We ask at which thickness of a film with (11-20) faces the work function of YB2 (P6/mmm) reaches 2.971 eV, within 0.007 eV, and answer with PBEsol calculations in Quantum ESPRESSO. Runs are available at 6.5, 8.2, 9.8 and 11.5 Å and at no other setting.

A first calculation at 6.5 Å gives 3.102 eV. The opening run at the edge of the range returns a value above the target. That leaves settings on one side only, and 9.8 Å comes next, with a result of 3.039 eV.

The last step goes the right way but not far enough, so we continue to 11.5 Å. It gives 2.969 eV. With this the search reaches 2.971 eV within the tolerance and stops.